## Crystals of four elements screened for a given density

We searched 12 crystals of four elements for one with a density of 4.91 g/cm³, within 0.30 g/cm³, calculating the density of each candidate in turn with TPSS in VASP 6.6.1.

For all candidates, the mean atomic mass was available in advance, as listed in the following table.

| candidate | structure | mean atomic mass (u) |
|---|---|---|
| BaPbPI | Pmm2 | 125.6 |
| ScTaPb2O6 | Amm2 | 73.6 |
| InAg4Au2Sn | P3m1 | 132.4 |
| TiCoNiIr | Pmmm | 89.4 |
| HfSnN2F2 | P-4m2 | 60.5 |
| ZrNbPb2O6 | P4/mmm | 69.5 |
| YSc2InN4 | R-3m | 43.7 |
| Sr2NbSbO6 | Pmm2 | 48.6 |
| BaSrZr2O6 | P4/mmm | 50.3 |
| KLaTiO4 | P4/nmm | 41.4 |
| Li5ZrAs2N | P4/mmm | 32.2 |
| Al2Ga3InP6 | P3m1 | 47.0 |

Previous results for crystals of four elements pointed to a higher density in those with a higher mean atomic mass, and this served as the guide for the search.

ScTaPb2O6 was taken first, and its density came out at 8.80 g/cm³. The result was above the target, and we moved to a lower mean atomic mass with Li5ZrAs2N (32.2 u), which gave 3.47 g/cm³. Drawing a straight line through the last two results gave a mean atomic mass of about 43.4 u for the target. We chose YSc2InN4, whose mean atomic mass of 43.7 u was nearest among those left, and obtained 5.75 g/cm³. The last two results, joined by a straight line, suggested a mean atomic mass of about 39.5 u. The next run was therefore for KLaTiO4, at 41.4 u, and gave 4.77 g/cm³. That result matched 4.91 g/cm³ within the tolerance, so the search stopped after four runs.